Finding the right biaxial strain in the (0001) plane for the mean nearest-neighbour distance of SrMg2N2 (P-3m1)

You wanted to know what biaxial strain in the (0001) plane brings the mean nearest-neighbour distance of SrMg2N2 (P-3m1) to 2.301 Å, give or take 0.002 Å. I ran PET-OMAD-S calculations in UPET to find out. Bear in mind that the only settings available for runs are -0.8, 0, +0.8 and +1.6 %.

A first calculation at 0 % came out at 2.272 Å. So far the value had come out too low. As stretching a crystal usually moves its atoms apart, the sensible next step was +0.8 %, and that run gave 2.287 Å. A linear estimate from the last two points puts the target at roughly +1.55 %, so the next run was at +1.6 %, the closest available setting, giving 2.301 Å. That falls within the tolerance, so no further runs were needed.